This section describes a search among 9 crystals that contain nitrogen for a Young's modulus of 260.35 GPa, with a tolerance of 8.00 GPa. Calculations are performed with r2SCAN in the unnamed code, one candidate at a time. For each candidate, the formation energy obtained in earlier calculations is shown below.

| candidate | structure | formation energy (eV/atom) |
|---|---|---|
| ZrHf3N4 | Pm-3m | -1.89 |
| HfTaNb2N4 | P-6m2 | -1.41 |
| Ta2NbCN2 | Amm2 | -1.05 |
| ZnSiN2 | R3m | -0.64 |
| Y3ZnN | Pm-3m | -0.95 |
| Nb4Si2CN | P-3m1 | -0.70 |
| Sc5InN6 | P-3m1 | -1.80 |
| ScInN2 | P4/mmm | -1.00 |
| Y2InN3 | P-3m1 | -1.30 |

Earlier results for crystals that contain nitrogen show that those with a higher formation energy mostly have a lower Young's modulus. This is used to guide the choice of candidates.

The first candidate is ScInN2, for which a Young's modulus of 313.12 GPa is obtained. A higher formation energy is sought in the next candidate because the last result lies above the target. This leads to Nb4Si2CN, with -0.70 eV/atom, which gives 263.14 GPa. Since 263.14 GPa, obtained for Nb4Si2CN, is within the accepted tolerance, Nb4Si2CN is taken as the result of the search.